To find a crystal with a bulk modulus of 57.4 GPa, within 9.0 GPa, among 12 crystals of three elements, the candidates are calculated successively with PET-MAD-S 1.6 in UPET.

Earlier calculations provide the mean nearest-neighbour distance for every candidate, as given in the following table.

<table>
<tr><th>candidate</th><th>mean nearest-neighbour distance (Å)</th></tr>
<tr><td>Au4PbP10 (R3m)</td><td>2.291</td></tr>
<tr><td>CaCd3Si (P4/nmm)</td><td>2.766</td></tr>
<tr><td>Hf3C2N (I4/mmm)</td><td>2.289</td></tr>
<tr><td>NaSrSb (P-62m)</td><td>3.251</td></tr>
<tr><td>BaLiSb (P-6m2)</td><td>3.082</td></tr>
<tr><td>Ag2SnBi (P-6m2)</td><td>3.002</td></tr>
<tr><td>MgNb6In (Pm-3)</td><td>2.725</td></tr>
<tr><td>Cs2SiS4 (C2/m)</td><td>2.503</td></tr>
<tr><td>Ta4CN (P-3)</td><td>2.161</td></tr>
<tr><td>ZrRu3N4 (C2/m)</td><td>2.136</td></tr>
<tr><td>LiCuAu (Imma)</td><td>2.640</td></tr>
<tr><td>TaRuP2 (Pmm2)</td><td>2.458</td></tr>
</table>

For crystals of three elements, earlier results suggest that a larger mean nearest-neighbour distance usually accompanies a lower bulk modulus, and the candidates are chosen with this in mind. The first candidate is BaLiSb, for which the bulk modulus comes out as 30.0 GPa. This result is too low, so a crystal with a smaller mean nearest-neighbour distance is taken next: CaCd3Si, with a mean nearest-neighbour distance of 2.766 Å. It gives 52.6 GPa. With this value, the crystal meets the target of 57.4 GPa and the search is complete after two runs.